The task is to find the share of As replaced by P at which GaAlAs2 (Cm) has a lattice parameter c of 8.0681 Å, within 0.0200 Å, using SevenNet-l3i5 in SevenNet 0.13.0. The choice is limited to 0, 16.7, 66.7, 83.3 and 100 %, since runs are possible only there.

The search starts at 66.7 %, which gives 7.8828 Å. This is too low, and one run does not show which way to go, so a second run follows at 16.7 %. It gives 8.0731 Å. The search therefore ends, since the result is within the tolerance.